We have 15 crystals of space group R-3m that contain sulfur and want the one whose density is 7.738 g/cm³, give or take 0.200 g/cm³. Each candidate is calculated separately with PET-OMat-S in UPET 0.3.1.

Here are the candidates with their mean atomic mass, which is known beforehand.

| candidate | mean atomic mass (u) |
|---|---|
| Pb5Se4S | 138 |
| NiAuS2 | 80 |
| Cr3AlCd2S8 | 47 |
| RbLaS2 | 72 |
| Sn8Te4SeS3 | 102 |
| CdPb3Se2S2 | 120 |
| In2Co3S2 | 67 |
| CsLuS2 | 93 |
| TlAsS2 | 86 |
| CdZnS2 | 60 |
| TiS | 40 |
| ZnSnS2 | 62 |
| Ge5Se4S | 71 |
| Pb8Te4SeS3 | 146 |
| InCo3PbS2 | 80 |

Earlier results for crystals of space group R-3m that contain sulfur show that those with a higher mean atomic mass mostly have a higher density. That is a useful guide when choosing the next candidate.

The first candidate is CdZnS2, and its density comes out at 5.373 g/cm³. We are below the target, so I chose Sn8Te4SeS3, which has a higher mean atomic mass (102 u). The calculation gives 5.834 g/cm³. The result is below the target, so I moved to a crystal with a higher mean atomic mass, namely Pb8Te4SeS3 (146 u). That gives 7.731 g/cm³. So this crystal is the one, found after three runs.